Looking among crystals that contain iron for one with the wanted net spin moment per atom

Which of these 14 crystals that contain iron has a net spin moment per atom of 1.6 μB, within 0.1 μB? To find out, I calculate the net spin moment per atom for one candidate at a time with PBEsol in VASP 6.6.1. From earlier calculations, the density of states near the Fermi level of each candidate is already known. Here they are:

| candidate | DOS within 0.2 eV of the Fermi level (states/eV per atom) |
|---|---|
| Fe2Ni2AsP (R-3m) | 1.0 |
| AlFeCo2 (Heusler) | 0.3 |
| RbFeS2 (C2/c) | 0.7 |
| Sc3FeC4 (Immm) | 0.4 |
| Fe2Co (I4/mmm) | 1.7 |
| Mg2MnFeO6 (P4/mmm) | 0.3 |
| MnAlFeCo (F-43m) | 1.0 |
| Na2CdFeAs2 (P-4m2) | 0.7 |
| FeCo3 (P4/mmm) | 1.1 |
| FeCuSi2 (Pmn2_1) | 0.3 |
| Mn2Fe5Co (Amm2) | 1.2 |
| ZnCrFeHg (P4mm) | 0.8 |
| FeCoNi (P3m1) | 1.3 |
| AlFeBi2O6 (Fm-3m) | 0.4 |

What helps here is that, for crystals that contain iron, earlier results show a higher density of states near the Fermi level mostly going with a larger net spin moment per atom. I picked candidates on that basis. The first calculation, for AlFeBi2O6, gave 0.1 μB. That is too low, so the next candidate has a higher density of states near the Fermi level: FeCoNi, with 1.3 states/eV per atom. It gave 1.6 μB. Since that is close enough to 1.6 μB, this crystal is the one the search was meant to find, and the search ends after two runs.